Using rev-vdW-DF2 in VASP 6.6.1, we look for the pressure at which the mean nearest-neighbour distance of In4GeC2 (R3m) equals 2.372 Å to within 0.003 Å. Keep in mind that calculations are available only at 0, 2, 4 and 8 GPa, so the answer has to be one of these settings.

Starting at 4 GPa, we find 2.400 Å.

So far the result is too high. Recall that pressure usually brings the atoms closer together. Following that, we try 8 GPa next and obtain 2.370 Å. This meets the target of 2.372 Å within the tolerance, so no further runs are needed.